The aim of this search is the pressure that brings the Fermi velocity of ScTiN2 (P4/mmm) to 7.010 ×10⁵ m/s within 0.020 ×10⁵ m/s. All runs use PBEsol in VASP 6.6.1. I can only run calculations at the following settings: 0, 5, 10 and 15 GPa.

At 0 GPa I get 6.619 ×10⁵ m/s. First run: extreme setting, value too low. Remaining settings lie on one side. Run at 10 GPa gives 6.885 ×10⁵ m/s. A straight line through the last two runs reaches the target at about 14.7 GPa. The nearest available setting is 15 GPa, which gives 7.006 ×10⁵ m/s. Since this is within the tolerance, no further runs were needed.